Memo: effective hole mass requirement and candidate selection among crystals that contain hafnium

Target: an effective hole mass of 1.73 mₑ, within 0.05 mₑ, among 11 crystals that contain hafnium. Each candidate is calculated in turn with PBEsol in VASP 6.6.1. The table below lists the band gap of each candidate, taken from earlier calculations.

```
candidate      structure  band gap (eV)
Sr4ZrHfSn2O12       I4/m           3.40
HfTiAl4O10          Amm2           3.14
HfO2            P4_2/mnm           3.89
Zr2HfTiS6O2           C2           0.65
NaHfCuN2           P-4m2           0.37
HfTiO4          P2_12_12           2.72
SrHfO3            I4/mcm           4.07
HfTi2O6            P-3m1           1.49
Zr3HfPt4Ge4        P-43m           1.22
KScHf2O6            Amm2           3.45
Hf2Sb2O7           Fd-3m           2.16
```

As earlier results for crystals that contain hafnium show, a larger band gap usually means a larger effective hole mass. Candidates are chosen with this in mind. The first candidate is SrHfO3, and its effective hole mass comes out as 2.25 mₑ. The value is above target. A smaller band gap should help, so HfTiAl4O10 (band gap 3.14 eV) was run next and gives 1.04 mₑ. Drawing a straight line through the last two points places the target near a band gap of 3.67 eV. KScHf2O6 (3.45 eV) is nearest among those left and gives 1.76 mₑ. The crystal meets the requirement, so no further candidates are checked. Total: three runs.